# The ionisation energy across films that contain indium: finding a match to a target

Among 17 films that contain indium, we look for one with an ionisation energy of 5.522 eV, within 0.040 eV. Each candidate is calculated in turn, using r2SCAN+D4 in VASP. Before these calculations, the structures were relaxed using PBEsol, which is not the method used for the values here.

The following table collects the band gap of the candidates, as found in earlier calculations.

| candidate | crystal structure | film | band gap (eV) |
|---|---|---|---|
| In2AsP(110) | – | 9 Å, P at the surface | 1.2 |
| GaIn2SbAs2(11-20) | P3m1 | 6.5 Å | 0.5 |
| GaIn2Sb3(100) | I-4m2 | 9.0 Å | 0.7 |
| Al3InN4(11-20) | P3m1 | 8.0 Å | 1.8 |
| InAs(110) | – | 9 Å, As at the surface | 1.2 |
| CaIn2P2(11-20) | P6_3/mmc | 8.0 Å | 0.5 |
| GaInN2(11-20) | P3m1 | 10.1 Å | 1.0 |
| In4SbPN2(100) | – | 8 Å, Sb at the surface | 1.3 |
| In2PN(100) | – | 8 Å, P at the surface | 1.1 |
| In2SbAs(110) | – | 9 Å, Sb at the surface | 0.9 |
| InS(001) | Pnnm | 3.9 Å | 1.8 |
| GaInSb2(100) | Pmn2_1 | 8.9 Å | 1.2 |
| In2AsN(110) | – | 9 Å, N at the surface | 0.2 |
| Al2GaInN4(010) | Cm | 8.1 Å | 1.8 |
| InAlSb2(11-20) | P3m1 | 6.7 Å | 0.7 |
| In4AsPN2(100) | – | 8 Å, As at the surface | 1.2 |
| In2O3(0001) | R-3c | 9.7 Å | 2.0 |

The choice is guided by what earlier results show for films that contain indium, namely that a larger band gap mostly comes with a higher ionisation energy. The first candidate is In4AsPN2(100), with an ionisation energy of 5.409 eV. Too low. The next candidate, In4SbPN2(100), has a larger band gap (1.3 eV) and gives 5.261 eV. Contrary to the rule of thumb, In4SbPN2(100) takes us further from the target. The band gap is clearly not the only factor, and the search goes on. To bring the value up, we pick Al3InN4(11-20), whose band gap of 1.8 eV is larger. This yields 5.498 eV. The search is therefore over: this crystal meets the requirement.